Picking a crystal by its band gap from crystals that contain phosphorus

The question is which of 12 crystals that contain phosphorus has a band gap of 0.49 eV, to within 0.05 eV. To answer it, we calculate the band gap candidate by candidate, using PBEsol in Elk 10.4.9. Keep in mind that the structures were first relaxed with PBE, and only then were the values calculated with another method. We already have the mean atomic mass for all candidates, as listed here:

| candidate | mean atomic mass (u) |
|---|---|
| ZnPbSbP (Pmm2) | 106 |
| ScP (rock salt) | 38 |
| GaInSbP (R3m) | 84 |
| AlInP2 (P-4m2) | 51 |
| Ga2AsP (P3m1) | 61 |
| AlGaInAsP2 (Pmm2) | 58 |
| GaInP2 (R3m) | 62 |
| Al4AsP3 (P-4m2) | 34 |
| NbVP2 (Imm2) | 51 |
| In3As2P (P3m1) | 88 |
| Al4As3P (P-43m) | 45 |
| Al2In2AsP3 (Pmm2) | 56 |

We can use a trend seen in earlier results for crystals that contain phosphorus. Those with a higher mean atomic mass mostly have a smaller band gap, which tells us where to look.

Our first candidate, GaInSbP, gives 0.00 eV. That is too low, so next we try a crystal with a lower mean atomic mass: GaInP2, whose mean atomic mass is 62 u. It gives 0.46 eV. We have found our crystal, so the search is finished.